## Searching among crystals that contain tin for a crystal with a target volume per atom

The volume per atom is to be calculated with PBE+D3(BJ) in GPAW, one crystal at a time, until one of 9 crystals that contain tin is found with a value of 24.8 Å³, within 0.2 Å³.

Known values of the mean atomic mass for the candidates are as follows.

| candidate | structure | mean atomic mass (u) |
|---|---|---|
| NbReWSnS8 | Pmm2 | 70 |
| ZrHfSnSe6 | P3m1 | 96 |
| WSnSe4 | P-6m2 | 103 |
| Sn2SeS3 | P2_1/m | 69 |
| V2Sn3Se8S2 | P3m1 | 77 |
| NbWSn2S8 | Pmm2 | 64 |
| ZnSnAs2 | R3m | 83 |
| Sn2Se3S | Cm | 84 |
| HfSn3Se3S5 | Cm | 78 |

In earlier results for crystals that contain tin, those with a higher mean atomic mass mostly also had a larger volume per atom. This trend is used to decide which candidate to try next.

Starting with Sn2SeS3, the calculated volume per atom is 23.2 Å³. The result lies below the target, which points to a higher mean atomic mass. The next candidate is HfSn3Se3S5, with 78 u, and it gives 23.5 Å³. The value is too low. We move to a higher mean atomic mass and take Sn2Se3S (84 u), which gives 24.7 Å³. This crystal is the one that was looked for, so the search ends here.